Which of 15 films with (10-10) faces has an electron affinity of 3.02 eV, to within 0.08 eV? We calculate the electron affinity with HSE06@PBE in GPAW, one candidate at a time. Note for reference: the atomic positions and cells were relaxed with r2SCAN before these calculations were run. Earlier calculations give the following values of band gap for the candidates.

| candidate | crystal structure | film | band gap (eV) |
|---|---|---|---|
| AlInO3(10-10) | P6_3/mmc | 8.5 Å | 3.0 |
| BeS(10-10) | wurtzite | 8.9 Å | 4.6 |
| LaYO3(10-10) | R32 | 5.2 Å | 3.7 |
| ZnO(10-10) | wurtzite | 5.6 Å | 3.0 |
| HgSe(10-10) | P3_121 | 9.8 Å | 1.9 |
| InP(10-10) | wurtzite | 10.8 Å | 1.6 |
| SiO2(10-10) | R32 | 4.6 Å | 5.7 |
| AlP(10-10) | wurtzite | 10.0 Å | 2.6 |
| AlN(10-10) | wurtzite | 13.5 Å | 4.0 |
| MgZn2Cd3O6(10-10) | P31m | 15.2 Å | 2.1 |
| KAgBr2(10-10) | P-3m1 | 14.7 Å | 3.4 |
| Ga6SbAs5(10-10) | P31m | 6.1 Å | 1.3 |
| Mg3Se2S(10-10) | P-3m1 | 13.1 Å | 1.8 |
| CsICl2(10-10) | R-3m | 7.2 Å | 3.3 |
| MgTe(10-10) | wurtzite | 11.9 Å | 3.2 |

In earlier results for films with (10-10) faces, candidates with a larger band gap have mostly had a smaller electron affinity, which points the search in a useful direction.

The first candidate is InP(10-10), with an electron affinity of 3.90 eV. Too high. The next candidate, AlP(10-10), has a larger band gap (2.6 eV) and gives 3.52 eV. A linear estimate based on the last two results suggests a band gap of about 3.9 eV. We therefore calculate AlN(10-10), whose band gap of 4.0 eV is the nearest remaining, and find 2.53 eV. From a straight line through the last two results, the target should lie at a band gap of about 3.3 eV. Among the remaining crystals, CsICl2(10-10) is closest with 3.3 eV. Its result is 3.35 eV. The linear estimate from the last two results places the target near a band gap of 3.6 eV. The closest remaining candidate is LaYO3(10-10), at 3.7 eV, which yields 1.51 eV. A straight line through the last two results puts the target at a band gap of about 3.4 eV. Of the candidates left, KAgBr2(10-10) comes nearest (3.4 eV), and it gives 3.07 eV. The search is therefore over: this crystal meets the requirement.